Finding the biaxial strain in the (001) plane that gives NiPt3Si2Ge2 (Pm) a chosen strain normal to the plane

At which biaxial strain in the (001) plane does the strain normal to the plane of NiPt3Si2Ge2 (Pm) reach 3.735 %, to within 0.300 %? Calculations with PET-OMat-S in UPET answer this. Calculations are limited to -3, -1.5, +1.5 and +3 %.

A first run is made at −1.5 %. It gives 1.699 %. −3 % is tried next because the value so far is too low and a crystal that is stretched in a plane usually gets thinner across it. The result is 3.544 %. The result is within the tolerance. The search is complete after two runs.